# Minimum direct gap of Si2GeSnO8 (P2/m) as a function of biaxial strain in the (001) plane

We want to know the biaxial strain in the (001) plane at which Si2GeSnO8 (P2/m) has a minimum direct gap of 2.422 eV, to within 0.040 eV. The runs below were done with AM05 in VASP. Before these calculations, all structures had been relaxed with PBE. Keep in mind that runs exist for -2.4, -1.2, 0, +1.2 and +2.4 % only.

Starting at 0 %, we obtain 2.146 eV. Too low. Since one point says nothing about the direction, we make a second run at -2.4 %, which gives 2.541 eV.

From a linear estimate based on the last two runs, the target should lie at about -1.7 %. Running at -1.2 %, the closest available setting, gives 2.328 eV. The closest result is 2.328 eV, obtained with -1.2 %. That setting and its neighbour form the pair -2.4 % and -1.2 %, whose results bracket 2.422 eV without either falling within the tolerance. A straight line between them meets the target at approximately -1.7 %.

For reference, all of these runs are collected in the following table, in the order they were carried out.

```json
[
  {"strain (%)": 0, "minimum direct gap (eV)": 2.146},
  {"strain (%)": -2.4, "minimum direct gap (eV)": 2.541},
  {"strain (%)": -1.2, "minimum direct gap (eV)": 2.328}
]
```